Here the search runs over 11 crystals of space group P4/mmm. The aim is a Young's modulus of 175.82 GPa, within 10.00 GPa, and each candidate is calculated separately with SevenNet-l3i5 in SevenNet. For each candidate, the mean nearest-neighbour distance is already known from previous calculations, and the table below gathers them.

```
candidate  mean nearest-neighbour distance (Å)
ZrVC2                                    2.229
Mg4Te2SeS                                2.749
HfTiCN                                   2.207
Ba2MnHgO4                                2.277
HfTiPb2O6                                2.172
Mn2Ni5Pt                                 2.527
Co7Ru                                    2.492
BaSrPb2O6                                2.332
Sr2Fe2O5                                 2.088
La6ZnSiC2                                2.785
HfNbCN                                   2.256
```

Earlier results for crystals of space group P4/mmm show that those with a larger mean nearest-neighbour distance mostly have a lower Young's modulus. This guides the choice of the next candidate.

We begin with HfNbCN and obtain 351.95 GPa.

This is too high, so the next candidate should have a larger mean nearest-neighbour distance: Mn2Ni5Pt, with a mean nearest-neighbour distance of 2.527 Å. It gives 179.82 GPa.

This crystal is therefore the one we were looking for.